Calculations with r2SCAN, carried out in the unnamed code for one candidate after another, are used to find which of 9 films that contain nickel has a density of states near the Fermi level of 0.307 states/eV per atom within 0.020 states/eV per atom.

Each candidate has a mean nearest-neighbour distance known from earlier calculations. These values appear in the following table.

| candidate | crystal structure | film | mean nearest-neighbour distance (Å) |
|---|---|---|---|
| CoNiSi4(100) | C2/m | 12.3 Å | 2.279 |
| InNiAg(100) | I4mm | 9.4 Å | 2.558 |
| AlNi(110) | CsCl type | 4.0 Å | 2.447 |
| Ta10Ni2Si3(101) | – | 10 Å, Ni at the surface | 2.546 |
| NiPtSiGe(010) | P2_1/m | 7.2 Å | 2.306 |
| NiSi(100) | Pmmn | 13.3 Å | 2.300 |
| MnNi3(311) | Cu3Au type | 6.3 Å | 2.417 |
| La2InNi2(100) | P4/mbm | 11.3 Å | 2.684 |
| In2Ni3Bi2(010) | C2/m | 10.4 Å | 2.584 |

Within films that contain nickel, earlier results show the density of states near the Fermi level mostly rising as the mean nearest-neighbour distance does, so that a larger mean nearest-neighbour distance points to a higher density of states near the Fermi level. This guides the selection. We begin with Ta10Ni2Si3(101), which gives 0.916 states/eV per atom. Being too high, the value points to a smaller mean nearest-neighbour distance. Accordingly, CoNiSi4(100) (2.279 Å) is calculated next, giving 0.239 states/eV per atom. A linear estimate from the two latest results places the target near a mean nearest-neighbour distance of 2.306 Å. Among the remaining candidates, NiPtSiGe(010) (2.306 Å) is closest, and its result is 0.509 states/eV per atom. Drawing a straight line through the last two points, one expects the target at a mean nearest-neighbour distance of roughly 2.286 Å. The nearest remaining crystal is NiSi(100), with 2.300 Å, which yields 0.296 states/eV per atom. This crystal is the one sought, and the search ends after four runs.